Let's find which share of Te replaced by S brings the formation energy of ZnCd2Te3 (C2) to -0.68 eV/atom, within 0.02 eV/atom. The calculations use PET-MAD-S 1.6+D3(BJ) in UPET. Runs exist for 0, 16.7, 50, 83.3 and 100 %. Those are the only settings we can pick from.

The first run, at 100 %, gives -0.92 eV/atom.

So the opening run was at the edge of the range, and it gave too low a value. There is no room to go further out, which means every remaining candidate is on one side. We take 50 % next and get -0.69 eV/atom.

This result is within the tolerance, which ends the search.